# Locating a specified band gap among crystals that contain hafnium

Among 11 crystals that contain hafnium, the search looks for one with a band gap of 0.4 eV, within 0.1 eV. Each candidate is calculated separately with PBEsol in SIESTA. A prior relaxation with PBE provided the crystal structures for these calculations. The table below gives the known mean atomic mass for every candidate.

| candidate | mean atomic mass (u) |
|---|---|
| Sr2HfTiO6 (Pmm2) | 50 |
| HfTiO4 (P2_1/m) | 48 |
| HfWO5 (Pm) | 63 |
| HfTiO4 (P-4m2) | 48 |
| HfSnO4 (P2_1/c) | 60 |
| HfTiN2 (P-6m2) | 64 |
| ZrHfSi2 (Cmmm) | 81 |
| Hf2MoN3 (Immm) | 82 |
| HfTi2SnO8 (P2) | 43 |
| Hf3TaC4 (R-3m) | 96 |
| HfSnTe4 (I-4) | 135 |

Earlier results for crystals that contain hafnium show that those with a higher mean atomic mass mostly have a smaller band gap. The search uses this to choose the next candidate.

The first run, for HfSnO4, yields a band gap of 2.1 eV.

The result is too high, so the next candidate has a higher mean atomic mass: Hf2MoN3, with 82 u. It gives 0.0 eV.

The last two results define a straight line that meets the target at a mean atomic mass of about 78 u. The nearest remaining candidate, ZrHfSi2 at 81 u, yields 0.0 eV.

Since the value is below the target, a crystal with a lower mean atomic mass is chosen next. This is HfTiN2, at 64 u, and it gives 0.0 eV.

The result lies below the target. Next is HfWO5, whose mean atomic mass of 63 u is lower, and the calculation gives 0.4 eV.

With this value inside the tolerance, the crystal is the one sought, and the workflow finishes after five runs.